Finding the biaxial strain in the (001) plane that gives SnSiO4 (Pmn2_1) the wanted density

I want to know at which biaxial strain in the (001) plane the density of SnSiO4 (Pmn2_1) comes to 5.695 g/cm³, within 0.005 g/cm³. To find out, I run PBE calculations in Quantum ESPRESSO. For this question, I am limited to -1, -0.5, 0, +0.5 and +1 %.

I begin at 0 %, which gives 5.705 g/cm³. My result is too high at this point. Since stretching a crystal usually lowers its density, the next setting should be +1 %. It gives 5.653 g/cm³. Since the results at 0 % and +1 % fall on either side of the target, I go to +0.5 %, between the two, and obtain 5.679 g/cm³. The search ends without a match. 0 % and +0.5 % are neighbouring settings whose results bracket 5.695 g/cm³, yet both miss the tolerance. I report 0 % as the closest, at 5.705 g/cm³, and a linear interpolation puts the target near +0.19 %.